The aim is to find the strain along [1-100] under uniaxial stress at which CuAuSn2 (P-3m1) has a uniaxial stress of 0.39 GPa within 0.07 GPa, using PBE calculations in CP2K. Runs are available only at -1.5, -0.75, +0.75 and +1.5 %.

The first run, at +0.75 %, gives 0.23 GPa.

The result so far is too low. Since more stretching needs more tensile stress, the next run uses +1.5 %, which gives 0.59 GPa. The search ends without a match. Results for +0.75 % and +1.5 %, adjacent settings, lie on either side of 0.39 GPa, both outside the tolerance. The nearest is +0.75 % at 0.23 GPa. Interpolating linearly gives about +1.08 %.